The aim is the pressure that brings the volume per atom of ZnTe (P6_422) to 23.604 Å³ within 0.200 Å³. The calculations use SevenNet-l3i5 in SevenNet 0.13.0. Calculations are available only at 0, 2, 4, 6 and 8 GPa.

Starting at 0 GPa, we obtain 26.649 Å³. The value so far is too high. Since pressure lowers the volume per atom, the next run used 4 GPa, which gave 24.881 Å³. From the last two runs, a linear estimate puts the target at about 6.9 GPa. The closest available setting is 6 GPa, which gives 24.198 Å³. A straight line through the last two runs reaches the target at about 7.7 GPa. The nearest available setting, 8 GPa, gives 23.598 Å³. This value falls within the tolerance, and no further runs are needed.